Calculations with LDA in SIESTA seek the pressure at which the minimum direct gap of BN (P6_3/mmc) equals 3.089 eV, within 0.010 eV. Calculations are available only at 0, 1, 2 and 3 GPa.

The first run, at 2 GPa, gives 3.026 eV.

The value is below the target. The direction is not yet known, so a second run follows at 3 GPa. The result is 2.957 eV.

A straight line through the last two runs reaches the target at about 1.1 GPa. The nearest available setting is 1 GPa. It gives 3.087 eV.

This is within the tolerance, and the search ended.